The target is a minimum direct gap of 7.897 eV for ZrSi2GeO8 (C2), with a tolerance of 0.006 eV. Runs with GLLB-SC in GPAW are made at different values of the biaxial strain in the (100) plane until it is met. Before these calculations, all structures had been relaxed with PBEsol. Calculations are available only at -4.5, -3, -1.5 and 0 %.

The initial run is made at 0 % and gives 7.960 eV. The first run used an extreme setting, and its value was too high. Only settings on one side therefore remain. The next run uses −1.5 %. It gives 7.936 eV. A straight line through the last two runs reaches the target at about −3.9 %. The nearest available setting is −4.5 %, which gives 7.844 eV. A linear estimate based on the two most recent runs gives about −2.8 %. The nearest setting available is −3 %, and the result there is 7.901 eV. This meets the target of 7.897 eV within the tolerance. Four runs were needed in total.